Locating the pressure at which AlBN2 (Amm2) reaches a target density

Calculations with MACE-MPA-0+D3(BJ) in MACE 0.3.16 determine the pressure at which AlBN2 (Amm2) has a density of 2.84 g/cm³, to within 0.01 g/cm³. The available settings are limited to 0, 2, 4 and 6 GPa.

Run 1 at 0 GPa yields 2.61 g/cm³. Pressure raises the density. With the value too low, the next run uses 2 GPa and gives 2.71 g/cm³. A straight line through the last two runs reaches the target at about 4.6 GPa. The nearest available setting, 4 GPa, gives 2.78 g/cm³. By a linear estimate the target lies at about 5.7 GPa. The next run is at the nearest available setting, 6 GPa: 2.84 g/cm³. The target is 2.84 g/cm³, and this result is within tolerance. The search ends after four runs.